Searching crystals that contain strontium for a chosen transverse speed of sound

The aim was to find, among 8 crystals that contain strontium, one whose transverse speed of sound is 3.49 km/s to within 0.05 km/s, calculating candidates one after another with LDA in Quantum ESPRESSO.

For each candidate the mean atomic mass was known beforehand, as the table shows.

```
candidate      structure  mean atomic mass (u)
SrIn2H2            P-3m1                    64
SrCaS2            P4/mmm                    48
SrLaCu4Si4          Cmmm                    59
SrS            rock salt                    60
SrCaO2            P4/mmm                    40
SrCaBrN             P2/m                    55
SrMgGe      half-Heusler                    62
SrLa3         Cu3Au type                   126
```

In earlier results for crystals that contain strontium, the transverse speed of sound was mostly lower where the mean atomic mass was higher. The search uses this as a guide.

We started with SrMgGe, which gives 2.41 km/s. The result is under the target, so the next choice was SrCaS2, with its lower mean atomic mass of 48 u. It gives 3.47 km/s. That is close enough to the target, 3.49 km/s, and the search ends with this crystal after two runs.